The aim is to find, among 12 films that contain gallium, one with a surface energy of 2.05 J/m² to within 0.06 J/m². Each candidate was calculated in turn with PBEsol in the unnamed code. For each candidate, the mean nearest-neighbour distance from earlier calculations is as follows:

\begin{tabular}{lrrr}
\hline
candidate & crystal structure & film & mean nearest-neighbour distance (Å) \\
\hline
GaInAg2Se4(100) & I-4 & 6.0 Å & 2.4193 \\
ZnGaAgSe3(010) & Cm & 4.0 Å & 2.3814 \\
AlGa2In2As5(11-20) & R3m & 4.1 Å & 2.4428 \\
Sc2GaInN4(010) & P2\_1/m & 6.3 Å & 2.0086 \\
Al2GaAs2P(11-20) & P3m1 & 4.0 Å & 2.3489 \\
TiGa3(111) & Cu3Au type & 9.1 Å & 2.6909 \\
GaMo4S8(001) & F-43m & 4.8 Å & 2.2998 \\
GaInAsP(010) & Cm & 10.2 Å & 2.4237 \\
AlGa3As2P2(010) & Cm & 3.9 Å & 2.3241 \\
GaIn2As3(11-20) & P3m1 & 8.4 Å & 2.5284 \\
Ga4BSb2As3(11-20) & R3m & 6.0 Å & 2.3913 \\
GaN(110) & zinc blende & 4.9 Å & 1.8739 \\
\hline
\end{tabular}

Going by earlier results for films that contain gallium, candidates with a larger mean nearest-neighbour distance should mostly have a lower surface energy, so the choice is made on that basis.

1. First up is ZnGaAgSe3(010): its surface energy comes out at 0.29 J/m².
2. Too low. A smaller mean nearest-neighbour distance should help, so GaN(110) (1.8739 Å) comes next, giving 2.02 J/m².

So GaN(110) is the answer, at 2.02 J/m², found in two runs.